Finding the pressure that gives GeO2 (rutile) a chosen minimum direct gap

We want the pressure that brings the minimum direct gap of GeO2 (rutile) to 1.847 eV, to within 0.030 eV. Calculations with PBEsol+D3(BJ) in GPAW are used to find it. Calculations are available only at the following settings: 0, 3, 6, 9 and 12 GPa.

Our first setting is 0 GPa. The result is 1.579 eV. The first run used the setting at one end of the available range, and its result was too low. That leaves only the settings on one side, so the workflow moves on to 6 GPa, which gives 1.865 eV. The result is within the tolerance, which ends the search.